## SiGe2Sn (Pm): matching a target mean nearest-neighbour distance by varying the strain along [001] under uniaxial stress

The task was to set the strain along [001] under uniaxial stress so that SiGe2Sn (Pm) had a mean nearest-neighbour distance of 2.450 Å, within 0.001 Å. Calculations with PBEsol in GPAW answered it. Runs were possible only at -2, -1, 0, +1 and +2 %.

A first run at 0 % came out at 2.461 Å. Stretching a crystal usually moves its atoms apart. The value so far was too high, so this fixed the side to search. We ran -1 % and obtained 2.455 Å. Fitting a straight line to the last two points gave about -1.8 %. At -2 %, the nearest available setting, the value was 2.450 Å. The result was close enough to the target of 2.450 Å. The search ended after three runs.

The table below lists all runs in the order they were made.

| strain (%) | mean nearest-neighbour distance (Å) |
|---|---|
| 0 | 2.461 |
| -1 | 2.455 |
| -2 | 2.450 |